# Finding the pressure that gives TaSbO5 (I4mm) a target volume per atom

At which pressure does the volume per atom of TaSbO5 (I4mm) come to 17.393 Å³, within 0.050 Å³? To answer this, r2SCAN calculations are run in VASP 6.6.1 at several settings. Only the settings 0, 2, 4 and 8 GPa can be computed.

A first run is made at 0 GPa. It gives 18.428 Å³. Because pressure lowers the volume per atom, and the value so far is too high, the workflow moves to 2 GPa. This run gives 18.152 Å³. A straight line through the last two runs reaches the target at about 7.5 GPa. The nearest available setting is 8 GPa, which gives 17.372 Å³. This result is within the tolerance, so the search ends here.